Target: an effective electron mass of 0.046 mₑ within 0.010 mₑ, among 11 crystals of 5 elements. Each candidate is calculated in turn with HSE06 in VASP.

Known band gaps of the candidates, taken from earlier calculations, are listed below.

| candidate | band gap (eV) |
|---|---|
| Na2InH4BrO4 (P4/nmm) | 4.784 |
| LiCdAgSiSe4 (I-4) | 2.107 |
| GaAgHg2SeS3 (Cm) | 1.052 |
| Cu2HgSiTe3S (Cm) | 0.923 |
| ZnAlCdAgS4 (I-4) | 2.745 |
| Cu2HgSnSe2S2 (Fmm2) | 0.649 |
| BaScNbSnO6 (R3m) | 3.060 |
| Ag2HgSiTe3Se (Cm) | 0.871 |
| Zn4Ge2SnPbAs8 (C2) | 0.619 |
| Na2MgSnSe3S (Cm) | 2.053 |
| CdCuAgSiSe4 (I-4) | 1.425 |

Earlier results for crystals of 5 elements show that a larger band gap mostly goes with a larger effective electron mass. This guides the choice of candidates. Na2InH4BrO4 first. Its effective electron mass comes out as 0.427 mₑ. The result is too high, which points to a smaller band gap. The next candidate is therefore BaScNbSnO6, with a band gap of 3.060 eV, and it gives 0.874 mₑ. For BaScNbSnO6 the value went the wrong way, so band gap is not the only factor. Continuing. To bring the value down, the next candidate has a smaller band gap: Zn4Ge2SnPbAs8 (0.619 eV). It returns 0.041 mₑ. Close enough to 0.046 mₑ, so this is the crystal sought.